This section determines, by PET-OMAD-S calculations in UPET 0.3.1, the pressure that brings the mean nearest-neighbour distance of AgBr (rock salt) to 2.7305 Å with a tolerance of 0.0050 Å. The set of permitted settings is limited to 0, 2, 4, 6 and 8 GPa, and any run must use one of these.

Starting at 0 GPa yields 2.8380 Å. The value so far is too high. Since pressure usually brings the atoms closer together, the next setting lies on the side this indicates, and 4 GPa gives 2.7760 Å.

A straight line through the last two runs reaches the target at about 6.9 GPa. The nearest available setting is 6 GPa, which gives 2.7520 Å. On a linear estimate from the two most recent runs, the target lies near 7.8 GPa. A run at 8 GPa, the nearest available setting, gives 2.7297 Å. This falls within tolerance, so the search is complete after four runs.